## Which of the films with (010) faces meets a target electron affinity

The aim is to find, among 17 films with (010) faces, one with an electron affinity of 2.2 eV, give or take 0.1 eV. Candidates are calculated one by one with PBE in Quantum ESPRESSO.

Each candidate's band gap is available from earlier work, summarised here:

```
candidate        crystal structure    film  band gap (eV)
CaF2(010)                     Pnma   7.3 Å           6.56
Sn2Pb3S5(010)                 C2/m   4.2 Å           1.60
MgZnO2(010)                     Cm   6.6 Å           2.13
Mg2CdHgTe4(010)                 Cm   4.7 Å           2.06
SnPbTeS(010)                    Cm   4.4 Å           1.28
AlGaCu2O4(010)                C2/m   7.4 Å           0.83
La2MgTiO6(010)              P2_1/c  11.3 Å           2.95
HfSnO4(010)                   Cmmm   6.9 Å           2.61
Sc5InN6(010)                  C2/m  14.5 Å           0.54
PbCO3(010)                    Pnma   5.2 Å           3.76
GaIn4Sb5(010)                   Cm   7.0 Å           0.30
Hg3TeSe2(010)                 Imm2  13.6 Å           0.19
BaCl2(010)                    Pnma   7.1 Å           5.21
Cd3TeSeS(010)                 Imm2  11.1 Å           1.04
Pb3TeSe2(010)                 C2/m  20.2 Å           0.41
AlInCu2O4(010)                C2/m   7.7 Å           0.25
Sc3Al2N5(010)                 Immm   6.6 Å           0.82
```

Among films with (010) faces, a larger band gap has mostly gone with a smaller electron affinity in earlier results. That is used here to pick candidates.

The search opens with Mg2CdHgTe4(010), and the result is 3.5 eV. The result is above the target. Moving to a larger band gap, we try PbCO3(010) (3.76 eV), which gives 2.8 eV. The last two results, taken on a straight line, suggest a band gap of roughly 5.22 eV. Nearest to that among the rest is BaCl2(010) (5.21 eV), giving 2.2 eV. This crystal meets the target, so the search is done.